## SiGe7 (Amm2): choice of shear strain between [001] and [100] for a target mean nearest-neighbour distance

Question: which shear strain between [001] and [100] brings the mean nearest-neighbour distance of SiGe7 (Amm2) to 2.411 Å, within 0.001 Å? Method: Tersoff in LAMMPS. No setting other than 0, +2.25, +4.5 and +6.75 % is open for a run.

The first calculation is done at 0 %. It gives 2.425 Å. The first run sat at the edge of the available settings. It came out too high. Settings on only one side are left to try. The run with +2.25 % gives 2.419 Å.

The next setting comes from a straight line through the last two runs, which gives about +5.3 %. The nearest available choice is +4.5 %. The run there gives 2.411 Å. The search ends here, after three runs. The result is within the tolerance.